### What biaxial strain in the (001) plane gives Hf2SiSnO8 (I-4m2) the mean nearest-neighbour distance we are after

The aim here is to find the biaxial strain in the (001) plane at which Hf2SiSnO8 (I-4m2) has a mean nearest-neighbour distance of 1.8363 Å, give or take 0.0008 Å, using calculations with LDA in VASP 6.6.1. Any answer has to come from a short list, since runs are available at 0, +1, +2 and +3 % and nowhere in between.

Starting at 0 %, we obtain 1.8276 Å. So far the value is too low. Since stretching a crystal usually moves its atoms apart, the next setting to try is +2 %, which gives 1.8381 Å. The target lies between the results at 0 % and +2 %, so the next run is at +1 %, between the two. It gives 1.8339 Å. The search ends without a match. The target of 1.8363 Å lies between the results for +1 % and +2 %, which are neighbouring settings, but neither comes within the tolerance. The closer of the two is +2 %, at 1.8381 Å, and a straight line between the two results would reach the target at about +1.6 %.